This search looks for the biaxial strain in the (010) plane at which the density of CuAgAu2Sn2 (Immm) comes to 11.292 g/cm³, to within 0.020 g/cm³. PBE calculations, run in VASP. Runs are possible only at -2, -1, 0, +1 and +2 %.

At 0 % the result is 11.178 g/cm³. Current result: too low. Because stretching a crystal usually lowers its density, −1 % is the setting to try next. The run gives 11.259 g/cm³.

Moving further in the same direction, to −2 %: 11.337 g/cm³. −2 % and −1 % are adjacent settings whose results enclose 11.292 g/cm³. Neither is within tolerance, so the search stops without a match. −1 % is nearer, at 11.259 g/cm³. By linear interpolation the target would be reached at about −1.4 %.